### Screening of crystals of three elements for a target longitudinal speed of sound

Among 11 crystals of three elements, the one with a longitudinal speed of sound of 8.55 km/s, within 0.10 km/s, is sought. The longitudinal speed of sound is calculated for one candidate at a time with PBEsol in Quantum ESPRESSO. For all candidates, the mean atomic mass is available beforehand. The values are listed below.

| candidate | structure | mean atomic mass (u) |
|---|---|---|
| Sc2NiPd | Heusler | 63.76 |
| K2MgF4 | I4/mmm | 25.50 |
| ZnCdO2 | P-4m2 | 52.45 |
| PtIrMo6 | Pm-3 | 120.38 |
| Ti2GaCu | P4/mmm | 57.25 |
| Al2PN | P-4m2 | 24.74 |
| GaB2P3 | P3m1 | 30.71 |
| KTlO2 | R-3m | 68.87 |
| Y2InN3 | P-3m1 | 55.78 |
| TiMoN | P3m1 | 52.61 |
| Al7As6P | R3m | 47.81 |

Among crystals of three elements, earlier results indicate that the longitudinal speed of sound is mostly lower where the mean atomic mass is higher. This trend was used in selecting candidates. For KTlO2, the first candidate, the longitudinal speed of sound is calculated to be 4.16 km/s. This result is too low, so a crystal with a lower mean atomic mass is taken next: Al2PN, with a mean atomic mass of 24.74 u. It gives 8.57 km/s. This is within the tolerance of the target, 8.55 km/s, and this crystal is therefore identified as the one sought. The search ended after two runs.